The aim here is to find the biaxial strain in the (001) plane at which B4SbAs3 (Cm) has a volume per atom of 14.814 Å³, within 0.050 Å³. The calculations use AM05 in SIESTA. Runs exist for -3, -2, -1 and 0 % and for no other settings.

At 0 %, the first result is 14.911 Å³.

So far the result is too high. We know that stretching a crystal usually gives it more volume, so the search moves to -1 %. That run gives 14.677 Å³.

Between the neighbouring settings -1 % and 0 % the result passes the target of 14.814 Å³, but both miss it by more than the tolerance. So no setting fits. The closest one is 0 %, with 14.911 Å³, and a straight line between the two results crosses the target at about -0.4 %.